At what biaxial strain in the (0001) plane does the density of AlGa5P2N4 (P3m1) come to 4.99 g/cm³, within 0.02 g/cm³? Calculations with PBE in VASP answer this. The available settings are limited to -4.5, -3, -1.5 and 0 %.

Our first try is at -1.5 %, which gives 4.87 g/cm³.

Our current value is too low, and stretching a crystal usually lowers its density. The search therefore moves to -3 %, which gives 4.98 g/cm³.

This is close enough to the target, and no further runs are needed.